### Screening crystals of four elements for a target maximum zone-centre phonon frequency without LO shift

The aim is to find, among 15 crystals of four elements, one with a maximum zone-centre phonon frequency without LO shift of 327.08 cm⁻¹ within 20.00 cm⁻¹. Candidates are calculated one by one using MACE-MPA-0 in MACE 0.3.16.

Values of mean nearest-neighbour distance from earlier calculations are available for all candidates:

```
candidate     structure  mean nearest-neighbour distance (Å)
Hf3TiCN3           I4mm                                2.222
CuPtRuMo9          P4mm                                2.754
Mg3Zn2CdSe6        P3m1                                2.555
Al3Sb2As3P2         R3m                                2.491
Hf3VCN3            I4mm                                2.222
Co2Cu3AuSn6        P312                                2.597
ZrTaNb5N7            Cm                                2.176
MgCoPI             Pmm2                                2.357
HfTiV2Si4           R3m                                2.518
BaTiAl2O6         I-42m                                1.977
Co2Ni2RuSi10        R3m                                2.330
V2CoRuSi2        Pmn2_1                                2.383
Zr2GeSnO8         P-4m2                                2.017
Ti4FeCoIr2         R-3m                                2.628
Li4MgRh2Pb          R3m                                2.719
```

The search draws on a trend seen in earlier results for crystals of four elements, where a larger mean nearest-neighbour distance mostly comes with a lower maximum zone-centre phonon frequency without LO shift. For the first candidate, Hf3TiCN3, the result is 553.79 cm⁻¹. Since the value is too high, Mg3Zn2CdSe6 is tried next because of its larger mean nearest-neighbour distance of 2.555 Å. Its result is 308.88 cm⁻¹. As this falls within the tolerance, the search ends with this crystal after two runs.